**Mean nearest-neighbour distance of AlN (wurtzite) as a function of biaxial strain in the (0001) plane**

Calculations with MEAM in LAMMPS are carried out at several settings of biaxial strain in the (0001) plane in order to determine where the mean nearest-neighbour distance of AlN (wurtzite) reaches 1.8956 Å, within 0.0004 Å. Runs can be carried out at -1, -0.5, 0, +0.5 and +1 % only.

The first run, at 0 %, gives 1.8930 Å. With the value too low, the relation that stretching a crystal usually moves its atoms apart determines the side on which to continue. The run at +0.5 % returns 1.8945 Å. On a linear estimate from the last two runs, the target lies near +0.87 %. The closest setting available is +1 %, and the result there is 1.8954 Å. This is sufficiently close to 1.8956 Å, and the search concludes at this point.